**Identifying a crystal with a given maximum zone-centre phonon frequency without LO shift among crystals of the Cu3Au type**

The task is to find, among 14 crystals of the Cu3Au type, a crystal whose maximum zone-centre phonon frequency without LO shift is 163.32 cm⁻¹, within 8.00 cm⁻¹. Each candidate is calculated in turn with PET-OMat-S as implemented in UPET.

Earlier calculations provide the mean nearest-neighbour distance for every candidate. These values are collected below.

\begin{tabular}{lr}
\hline
candidate & mean nearest-neighbour distance (Å) \\
\hline
LuPt3 & 2.879 \\
ScIn3 & 3.216 \\
NbRh3 & 2.757 \\
CdAu3 & 2.970 \\
MnBe3 & 2.300 \\
Al3Rh & 2.738 \\
AgAu3 & 2.935 \\
AlFe3 & 2.582 \\
ZnAl3 & 2.844 \\
FeAu3 & 2.877 \\
Ni3Si & 2.475 \\
Fe3Sn & 2.688 \\
VPt3 & 2.770 \\
Ni3Pd & 2.570 \\
\hline
\end{tabular}

For crystals of the Cu3Au type, earlier results indicate that the maximum zone-centre phonon frequency without LO shift is mostly lower when the mean nearest-neighbour distance is larger. The search makes use of this.

The first candidate is Ni3Si, with a maximum zone-centre phonon frequency without LO shift of 319.20 cm⁻¹. With the result above the target, we continue with VPt3, whose mean nearest-neighbour distance is larger at 2.770 Å. It gives 174.43 cm⁻¹. Since the result is too high, the next candidate should have a larger mean nearest-neighbour distance. We choose ZnAl3, with 2.844 Å, and obtain 291.46 cm⁻¹. With ZnAl3, the value moves away from the target rather than toward it, showing that the mean nearest-neighbour distance is not the only factor. The search goes on. With the result above the target, we continue with CdAu3, whose mean nearest-neighbour distance is larger at 2.970 Å. It gives 132.77 cm⁻¹. A straight line through the last two results puts the target at a mean nearest-neighbour distance of about 2.946 Å. Of the crystals left, AgAu3 comes nearest, with 2.935 Å, and gives 142.97 cm⁻¹. Since the result is too low, the next candidate should have a smaller mean nearest-neighbour distance. We choose LuPt3, with 2.879 Å, and obtain 159.37 cm⁻¹. This crystal is therefore the one that was sought, and the search ends after six runs.